# The ionisation energy of films with (100) faces that contain arsenic: locating a crystal with a wanted value

The task is to find which of 14 films with (100) faces that contain arsenic has an ionisation energy of 4.668 eV, within 0.050 eV. For this, the ionisation energy of one candidate after another is calculated with PBE, using VASP. A different method, PBEsol, had been used to relax the crystal structures before these calculations were made.

The table below gives the band gap for each candidate, as obtained in earlier calculations.

| candidate | crystal structure | film | band gap (eV) |
|---|---|---|---|
| LiBeAs(100) | P4/nmm | 14.9 Å | 1.214 |
| AlGa4As3P2(100) | I-4m2 | 7.9 Å | 1.055 |
| Al5As2P3(100) | Imm2 | 3.9 Å | 2.122 |
| Al4GaAs5(100) | Imm2 | 8.0 Å | 1.134 |
| Al2GaAs3(100) | I-4m2 | 4.0 Å | 1.764 |
| Zr4As4C(100) | I4/mmm | 9.3 Å | 0.299 |
| CuAsS(100) | Pnma | 11.3 Å | 0.186 |
| In3SbAs2(100) | I-4m2 | 8.9 Å | 0.690 |
| In3As2P(100) | Imm2 | 8.5 Å | 1.022 |
| GaIn2As3(100) | I-4m2 | 4.2 Å | 1.146 |
| GaIn2Sb2As(100) | Imm2 | 8.8 Å | 0.779 |
| In2BAsP2(100) | I-4m2 | 3.8 Å | 0.271 |
| Al6SbAs2P3(100) | C2 | 18.0 Å | 0.789 |
| AlGa2SbAs2(100) | Pmn2_1 | 8.2 Å | 0.866 |

In earlier results for films with (100) faces that contain arsenic, crystals with a larger band gap mostly showed a higher ionisation energy. Candidates are therefore picked with this trend in mind.

The first candidate is Al6SbAs2P3(100), for which an ionisation energy of 5.253 eV is obtained. The result lies above the target. For this reason In2BAsP2(100) is taken next, as its band gap is smaller (0.271 eV). A value of 4.292 eV is obtained. From the last two results, a straight line suggests a band gap of about 0.474 eV. The candidate closest to this is Zr4As4C(100), with 0.299 eV, and a value of 4.429 eV is found. This result is too low, so a crystal with a larger band gap is chosen next: In3SbAs2(100), whose band gap is 0.690 eV. It gives 4.658 eV. The target, 4.668 eV, is met within the tolerance, so the search ends with this crystal after four runs.